At which biaxial strain in the (0001) plane does the mean nearest-neighbour distance of Mg3TeSe2 (P3m1) reach 2.600 Å, within 0.001 Å? PBEsol calculations in VASP answer this. No setting other than -1.5, -0.75, 0, +0.75 and +1.5 % can be run.

We start at -1.5 % and obtain 2.596 Å.

The value so far is too low. Since stretching a crystal usually moves its atoms apart, the next setting is -0.75 %, which gives 2.600 Å.

That meets the target 2.600 Å within the tolerance. Search complete after two runs.